At which pressure does the mean nearest-neighbour distance of HfN (rock salt) come to 2.216 Å, within 0.002 Å? We settle this by calculations with PET-OMat-S in UPET. Calculations are available only at the following settings: 0, 5, 10 and 20 GPa.

The first run, at 0 GPa, gives 2.267 Å. The value so far is too high. Since pressure usually brings the atoms closer together, the next setting to try is 5 GPa, which gives 2.253 Å. The last two runs, joined by a straight line, suggest about 18.2 GPa. We therefore try 20 GPa, the nearest available setting, which gives 2.217 Å. This is within the tolerance, so the search ends here after three runs.